Setting the band gap of LaClO (P4/nmm) by varying the pressure

We search for the pressure that sets the band gap of LaClO (P4/nmm) to 6.082 eV within 0.020 eV. Each run uses HSE06@PBE in GPAW 26.7.0. Before computing these properties, we relaxed each structure with PBEsol. Calculations are available only at 0, 1.5, 3 and 4.5 GPa.

At 0 GPa, the first calculation yields 6.183 eV. At the edge of the available range, the first setting gives a value above the target. The search is thus restricted to one side. Setting 3 GPa is tried next and yields 5.974 eV. A linear estimate from the last two runs points to about 1.4 GPa. We run the closest available setting, 1.5 GPa. This yields 6.082 eV. The target, 6.082 eV, is thus met within the tolerance. In total the search took three runs.